Among 10 crystals that contain germanium, one with an effective hole mass within 0.060 mₑ of 1.415 mₑ is sought. Calculations with SCAN in VASP 6.6.1 are run for one candidate at a time. These calculations start from structures that had already been relaxed with r2SCAN. Listed below is the minimum direct gap of the candidates, as found in earlier calculations.

| candidate | structure | minimum direct gap (eV) |
|---|---|---|
| ZrTiGe2O6 | I4mm | 2.968 |
| Si4GeSn | P3m1 | 0.582 |
| HgGeH2O4 | Pmc2_1 | 0.718 |
| Ge3PbO8 | C2/m | 0.827 |
| SiGeO4 | P-3m1 | 4.673 |
| Ba3HfGeO7 | I4mm | 3.245 |
| Si2GeSnO8 | Pmmm | 3.092 |
| HfSi2GeO8 | Pmmm | 2.246 |
| Ca2GeO4 | Pbam | 3.455 |
| Cd2Ag4GeSnS8 | Pm | 0.805 |

Within crystals that contain germanium, earlier results point to a larger effective hole mass for those with a larger minimum direct gap, in most cases. This serves as a guide in the search.

The search begins with Si4GeSn, which gives 0.174 mₑ. Since the value is below the target, a candidate with a larger minimum direct gap is chosen: HfSi2GeO8, at 2.246 eV. Its result is 1.696 mₑ. The result exceeds the target. Moving to a smaller minimum direct gap, the next candidate is Cd2Ag4GeSnS8 (0.805 eV), which gives 0.427 mₑ. With the result too low, Ge3PbO8 follows, having a larger minimum direct gap of 0.827 eV. It gives 1.449 mₑ. The search ends here, since this crystal meets the target of 1.415 mₑ.